### KNbO3 (cubic perovskite): which biaxial strain in the (001) plane gave the in-plane stress we were after

We used VASP 6.6.1 with PBEsol to work out which biaxial strain in the (001) plane gave KNbO3 (cubic perovskite) an in-plane stress of 8.451 GPa, allowing 0.900 GPa either way. Only the settings -2, -1, +1 and +2 % are admissible for the calculations.

At +1 %, the starting point, the calculation gave 4.407 GPa.

At this point the value was too low. We knew that more stretching needs more tensile stress, so we moved to +2 %, which gave 8.310 GPa. That was within the tolerance, so we stopped there.